**Finding the right volume per atom among crystals of space group Fm-3m**

To find which of 12 crystals of space group Fm-3m reached a volume per atom of 13.84 Å³, within 0.30 Å³, candidates were calculated singly with PBE+U in VASP 6.6.1.

The table gives the mean atomic mass of each candidate, known in advance.

| candidate | mean atomic mass (u) |
|---|---|
| Eu6Ni16Si7 | 70.60 |
| Cs2RbCrF6 | 51.73 |
| Co6NiO8 | 36.02 |
| Sr2VCrO6 | 37.42 |
| MgFe6O8 | 32.49 |
| La2AlFeO6 | 45.66 |
| Gd6Fe7Pt16 | 153.64 |
| EuGdB12 | 31.35 |
| KCrTl2F6 | 61.38 |
| Sr2LuVO6 | 49.71 |
| Sr2HoVO6 | 48.71 |
| Mn6PtGe2O9 | 45.22 |

This rule held for crystals of space group Fm-3m in earlier results: those with a higher mean atomic mass mostly had a larger volume per atom. It shaped the order of the search.

The calculation for EuGdB12, the first candidate, gave 10.14 Å³.

Too low, and the search moved to a higher mean atomic mass, choosing Eu6Ni16Si7 (70.60 u), which gave 14.64 Å³.

According to a linear estimate, the target corresponded to a mean atomic mass of about 63.62 u. The best match left was KCrTl2F6, at 61.38 u, giving 18.20 Å³.

KCrTl2F6 went against the rule of thumb and moved the result away from the target. Other factors besides the mean atomic mass were at work, and the search continued. With the result too high, the next pick was MgFe6O8, whose mean atomic mass was lower at 32.49 u. It gave 13.90 Å³.

With that result, the search had found its crystal after four runs.